Choosing among films with (010) faces to match a set electron affinity

This page records a search among 12 films with (010) faces for an electron affinity of 6.704 eV, with a tolerance of 0.050 eV. Each candidate is calculated in turn with LDA in SIESTA. For the structures, we used geometries relaxed with r2SCAN. We already have the band gaps of all the candidates from earlier work:

```
candidate         crystal structure    film  band gap (eV)
CuAsS(010)                     Pnma   5.6 Å          0.938
AlGa4InN6(010)                   Cm  14.7 Å          1.816
CaC2(010)                      C2/c   4.1 Å          3.249
MgCd4Te4S(010)                   Cm   9.1 Å          1.678
Au2O3(010)                     Fdd2  12.8 Å          0.204
Mg2Zn2CdTe5(010)               Imm2   8.9 Å          1.966
GaIn2AsP2(010)                   Cc   6.2 Å          0.510
Zn2SiO4(010)                   Pbam  14.0 Å          2.248
ZnCdSeS(010)                 Pmc2_1   7.0 Å          1.854
CdSb(010)                      Pbca  12.4 Å          0.466
Sc2GeTe3Se(010)                Imm2   5.8 Å          0.501
Nb2O5(010)                     Pmmn  12.9 Å          1.234
```

Earlier results for films with (010) faces show that those with a larger band gap mostly have a smaller electron affinity, which guides the choice.

We start with Sc2GeTe3Se(010), which gives 4.410 eV. Since the value is too low, a crystal with a smaller band gap comes next. That is Au2O3(010), at 0.204 eV, and it yields 6.689 eV. This is the crystal we were looking for, so the search ends here.